For SiGe8Sn (Cm) I look for the biaxial strain in the (001) plane that brings the volume per atom to 23.3 Å³ within 0.1 Å³. The runs are PBEsol calculations done in the unnamed code. For this question I am restricted to runs at -1.5, 0, +1.5 and +3 %.

The first run, at 0 %, gives 23.6 Å³. Because stretching a crystal usually gives it more volume, a value that is too high tells me which side to search. I choose -1.5 % and obtain 23.1 Å³. The target of 23.3 Å³ lies between the results for -1.5 % and 0 %, which are neighbouring settings, but neither result is within the tolerance. The closest is -1.5 %, with 23.1 Å³. A straight line between the two results reaches the target at about -0.9 %.